## Crystals that contain lead: selection of a crystal with a given band gap

A crystal with a band gap of 4.1 eV, within a tolerance of 0.2 eV, is sought among 14 crystals that contain lead. Calculations are performed one crystal at a time, with HSE06 in VASP 6.6.1. All structures were relaxed beforehand with PBEsol, and these geometries were kept for the present calculations.

The candidates and their previously known mean atomic masses are as follows.

\begin{tabular}{lrr}
\hline
candidate & structure & mean atomic mass (u) \\
\hline
HgPbTeSe & R3m & 153.59 \\
BaZr2PbO6 & P4/mmm & 62.30 \\
Ni3Pb2Se2 & R-3m & 106.92 \\
Ba2SnPbO6 & Fm-3m & 69.66 \\
SnPb2Te2S & P-3m1 & 136.73 \\
Pb3IF5 & Cmc2\_1 & 93.72 \\
Pb2BiAsO6 & P4/mmm & 79.43 \\
Rb2PbO3 & Cmcm & 71.02 \\
CdPbSe2 & Cm & 119.39 \\
Cd2PbS3 & Cc & 88.03 \\
Zn2Pb6Te5Se3 & Amm2 & 140.55 \\
Pb5Te3S2 & Fmmm & 148.29 \\
Zr2HfSi2PbO12 & C2 & 45.35 \\
ZrSnPb2O6 & I4mm & 72.03 \\
\hline
\end{tabular}

The choice of candidates is guided by earlier results for crystals that contain lead, in which a higher mean atomic mass mostly goes with a smaller band gap.

1. Ba2SnPbO6 was calculated first and yielded 0.9 eV.
2. Being below the target, the result points to a lower mean atomic mass. For Zr2HfSi2PbO12 (mean atomic mass 45.35 u), the calculation gave 4.1 eV.

The target of 4.1 eV is thereby met within the tolerance, and this crystal is identified as the one sought.